To identify the pressure giving a static permittivity of 21.7 (tolerance 0.1) for AlGaSe5 (I-4), we performed r2SCAN calculations in the unnamed code at several settings. Runs are available at 0, 0.5, 1, 1.5 and 2 GPa and at no other settings.

Starting at 0 GPa, we obtain 24.0. Since the first run was made at an extreme setting and the value obtained was too high, the remaining settings all lie on one side. Of these, 0.5 GPa is the next, and it gives 22.9.

From the last two runs, a linear estimate puts the target at approximately 1.05 GPa. At 1 GPa, the closest available setting, the value is 22.2. A straight line through the last two runs reaches the target at about 1.36 GPa. The nearest available setting is 1.5 GPa, which gives 21.7. As this falls within the tolerance, the search stops, having taken four runs in total.